## Mean nearest-neighbour distance of InAs (zinc blende) as a function of biaxial strain in the (110) plane

For InAs (zinc blende), the question is which biaxial strain in the (110) plane gives a mean nearest-neighbour distance of 2.6793 Å within 0.0008 Å. Each run is a PBE calculation in the unnamed code. The answer is limited to the computed settings, which are 0, +0.75, +1.5 and +2.25 %.

The search begins at +0.75 % with a result of 2.6839 Å.

The current result is too high, and stretching a crystal usually moves its atoms apart. The search therefore moves to 0 %. This gives 2.6790 Å. This satisfies the tolerance. No more settings are tried.